Tuning the volume per atom of CuAsS (Pnma) by biaxial strain in the (001) plane

The biaxial strain in the (001) plane is sought at which the volume per atom of CuAsS (Pnma) comes to 20.25 Å³, within 0.02 Å³. The volume per atom is calculated with PBE in CP2K. Runs can be made only at -1, 0, +1 and +2 %.

First run, at 0 %: 20.09 Å³. The value so far is too low. Since stretching a crystal usually gives it more volume, the next setting is +2 %, on the side this indicates. It gives 20.41 Å³. Estimate (straight line, last two runs): +1.0 %. Available setting closest to it: +1 %, with 20.25 Å³. 20.25 Å³ at +1 % is within the tolerance. Search finished after three runs.